Here the question is which of 14 crystals that contain niobium reaches a density of 6.3 g/cm³, within 0.3 g/cm³. We answer it by calculating one candidate after another with PBE in VASP 6.6.1.

For every candidate, the mean atomic mass is available beforehand and appears in the table below.

```
candidate	structure	mean atomic mass (u)
NbAl9W2	P-1	58.62
Ca4NbSbS8	C2/m	45.10
Lu6TaNbO14	C2/m	70.35
Nb4Ni3P8	P-4m2	53.03
Hf3Nb5N8	Amm2	69.50
Ti2TaNbC4	P4/mmm	52.20
HfNbV4	R-3m	79.19
NbWCN	P3m1	75.69
ZrNbCrN3	I4mm	46.36
Sr2NbBiSe6	P4/mmm	95.10
LaNbAl2O7	Cmcm	36.16
Ta3Nb3C4	P3m1	86.96
Ta4NbWC2N4	Imm2	90.05
Ta4NbMoC2N4	P3m1	82.73
```

The choice follows a trend from earlier results for crystals that contain niobium: those with a higher mean atomic mass mostly have a higher density. The first candidate is Ta3Nb3C4, and its density is 11.1 g/cm³. That is too high, so the next candidate has a lower mean atomic mass: NbAl9W2, at 58.62 u. It gives 6.3 g/cm³. This crystal is the one the search looks for, so the search ends.